We want to find the biaxial strain in the (010) plane that brings the in-plane stress of TaAlO4 (Pbcn) to 2.1 GPa, give or take 0.5 GPa, using PET-MAD-S 1.6 in UPET 0.3.1. Runs can be done at -1, -0.5, +0.5 and +1 %, but not at any setting in between or beyond.

The search begins at -1 %, with a result of -4.6 GPa. Physics helps here: more stretching needs more tensile stress. As the current value is too low, we move to -0.5 %. The result is -2.3 GPa.

From a straight line through the two latest results, the target should be reached at about +0.46 %. Running at +0.5 %, the nearest option, gives 2.2 GPa. That falls close enough to 2.1 GPa, and the search is done.